Finding a target mean nearest-neighbour distance among crystals that contain tin

We search 11 crystals that contain tin for a mean nearest-neighbour distance of 1.943 Å, within 0.030 Å, calculating one candidate at a time with SevenNet-0+D3(BJ) in SevenNet.

The table lists the mean atomic mass of each candidate, which we already know.

| candidate | structure | mean atomic mass (u) |
|---|---|---|
| PtSnSe2S2 | C2/m | 89.3 |
| Ba2TiSnO6 | Fm-3m | 53.7 |
| Ti2Si3SnO12 | P1 | 27.3 |
| Hf2GeSnO8 | Cmm2 | 56.4 |
| SnO2 | P6_222 | 50.2 |
| KLaSn2O6 | Amm2 | 51.1 |
| Sr2HfSnO6 | P4/mmm | 56.8 |
| Si6GeSnO16 | C2/m | 25.7 |
| Ca3SnO | Pm-3m | 51.0 |
| Sn3PbO8 | Cmmm | 57.6 |
| ZrSnPb2O6 | Cm | 72.0 |

The choice follows a trend seen in earlier results for crystals that contain tin. Those with a higher mean atomic mass mostly have a larger mean nearest-neighbour distance.

We begin the search with Si6GeSnO16 and obtain 1.797 Å. The value is too low. Next comes Ti2Si3SnO12, whose mean atomic mass of 27.3 u is higher, and it gives 1.688 Å. The value for Ti2Si3SnO12 departs from the target, against expectation. We keep in mind that the mean atomic mass is only a guide, and go on. We need a higher value, so we choose SnO2, with a higher mean atomic mass of 50.2 u. Its result is 1.940 Å. This crystal meets the requirement, and we end the search.